### A chosen maximum zone-centre phonon frequency without LO shift sought among crystals of three elements

Calculations with PET-OMat-S+D3(BJ) in UPET 0.3.1, one candidate at a time, look for a maximum zone-centre phonon frequency without LO shift of 705.64 cm⁻¹ within 20.00 cm⁻¹ among 16 crystals of three elements.

Each candidate's bulk modulus is already known from earlier calculations:

| candidate | structure | bulk modulus (GPa) |
|---|---|---|
| ZrPCl | P3m1 | 34.2 |
| LiZnP | half-Heusler | 73.7 |
| HfPtGe | half-Heusler | 170.0 |
| In2SbP | P3m1 | 49.1 |
| HgSnS3 | R-3 | 45.8 |
| YInN2 | R-3m | 163.1 |
| Ga5InP6 | Cm | 77.9 |
| MgZnSe2 | R3m | 54.7 |
| CaTiO3 | cubic perovskite | 182.3 |
| CdPbI4 | P3m1 | 14.6 |
| SbAsSe3 | Pnma | 28.2 |
| Ge5SnN8 | R-3m | 204.8 |
| LaScSe3 | Pnma | 64.0 |
| Li3NbO4 | Pnma | 57.1 |
| Mg2SnBr6 | C2/m | 16.9 |
| VAl3O6 | R3 | 226.7 |

Among crystals of three elements, those with a higher bulk modulus have mostly had a higher maximum zone-centre phonon frequency without LO shift in earlier results, which guides the search. For LiZnP, the first candidate, maximum zone-centre phonon frequency without LO shift is 396.94 cm⁻¹. Since the target is undershot, the next candidate is CaTiO3, whose bulk modulus is higher at 182.3 GPa, and it returns 583.98 cm⁻¹. Since the result falls short, the next pick has a higher bulk modulus: VAl3O6 at 226.7 GPa, yielding 714.41 cm⁻¹. This crystal is the one looked for, and the search ends here.